**Selection from films that contain magnesium by electron affinity**

To identify which of 13 films that contain magnesium reaches an electron affinity of 2.9 eV within 0.1 eV, the electron affinity is calculated candidate by candidate with HSEsol as implemented in VASP. Prior to these calculations, the structures were relaxed with PBE. As a starting point, the band gap of each candidate, as determined in earlier calculations, is shown below.

| candidate | crystal structure | film | band gap (eV) |
|---|---|---|---|
| Mg4Te3Se(010) | Cm | 11.3 Å | 3.2 |
| BaMgAg2O4(001) | – | 9 Å, Mg at the surface | 1.9 |
| MgCdSn2O6(0001) | – | 10 Å, Cd at the surface | 3.6 |
| MgHf2O5(001) | Cmcm | 10.5 Å | 5.0 |
| CaMgS2(10-10) | R-3m | 4.5 Å | 3.1 |
| Na2MgZnSb2(100) | – | 9 Å, Mg at the surface | 0.9 |
| CaMgSn2O6(0001) | – | 10 Å, Ca at the surface | 3.8 |
| MgSnO3(0001) | – | 10 Å, Mg at the surface | 4.5 |
| Mg3SeO2(11-20) | P-3m1 | 9.9 Å | 0.6 |
| MgO(001) | rock salt | 8.5 Å | 4.9 |
| MgTe(10-10) | NiAs type | 18.3 Å | 1.8 |
| MgZnO2(11-20) | R3m | 6.5 Å | 3.6 |
| MgCdSe2(11-20) | P3m1 | 8.6 Å | 2.9 |

Among films that contain magnesium, a larger band gap has been found in earlier results to go mostly with a smaller electron affinity, and the selection was guided accordingly.

The first candidate is Mg3SeO2(11-20), for which an electron affinity of 3.7 eV is obtained. To lower the result, a crystal with a larger band gap is selected: MgTe(10-10) (1.8 eV). Its calculation yields 4.4 eV. Contrary to expectation, the calculation of MgTe(10-10) moves the result away from the target. The band gap is thus not all that counts, and the search is continued. To lower the result, a crystal with a larger band gap is selected: MgCdSn2O6(0001) (3.6 eV). Its calculation yields 3.3 eV. A straight line through the last two results places the target at a band gap of about 4.3 eV. Of the remaining candidates, MgSnO3(0001) comes nearest (4.5 eV) and gives 2.9 eV. This crystal is therefore the one that was sought, and the search was concluded after four runs.